Here the aim is to adjust the share of S replaced by Te until the longitudinal speed of sound of Ga2S3 (Cc) comes within 0.040 km/s of 2.850 km/s. Each run is a calculation with PBE in the unnamed code. In the present case, a calculation can be run at 0, 33.3, 66.7, 83.3 and 100 % only.

To begin with, we try 0 %, and the result is 4.196 km/s. Since the first run sat at the edge of the available settings and its value was too high, the remaining settings all lie on one side. Of these, 66.7 % is tried next and gives 3.051 km/s. A linear estimate from the last two runs places the target near 78 %. The closest setting we can use is 83.3 %, and there the result is 2.863 km/s. With this result the target is met within the tolerance. In total the search required three runs.